To find the strain along [001] under uniaxial stress at which Al2SbP (P-4m2) attains a volume per atom of 24.550 Å³, within 0.010 Å³, we performed a series of PBEsol calculations with Quantum ESPRESSO. Since runs are possible only at -0.75, 0, +0.75 and +1.5 %, the answer is restricted to these values.

We began at 0 %, where the calculation yields 24.447 Å³. It is known that stretching a crystal usually gives it more volume. As the current result was too low, this pointed to +0.75 % as the next setting, and the run there gave 24.509 Å³. The straight line defined by the last two results crosses the target at approximately +1.25 %, so the next run was made at +1.5 %, the nearest available setting. It yields 24.573 Å³. The target of 24.550 Å³ falls between the results obtained at +0.75 % and +1.5 %, which are neighbours among the available settings. Neither result is within the tolerance, however, and the search therefore found no setting. The closest is +1.5 %, which gave 24.573 Å³, while linear interpolation puts the crossing at about +1.23 %.